The biaxial strain in the (0001) plane required for a given minimum direct gap of KNbO3 (R3m)

This entry determines the biaxial strain in the (0001) plane at which KNbO3 (R3m) attains a minimum direct gap of 3.062 eV, within a tolerance of 0.020 eV. The calculations use PBE and were run in SIESTA. Only the settings -2.25, -1.5, -0.75 and 0 % are accessible to calculation.

The first run, at 0 %, gives 3.102 eV.

A value that is too high at the extreme setting used first confines the search to one side. Accordingly, the next run is made at -1.5 % and gives 2.929 eV.

With the target between the values found at -1.5 % and 0 %, the search continues at -0.75 %, which gives 3.012 eV.

The search ends without a setting that satisfies the tolerance. The closest result, 3.102 eV, belongs to 0 %. The target of 3.062 eV lies between the results for -0.75 % and 0 %, and a straight line between them meets it at about -0.33 %.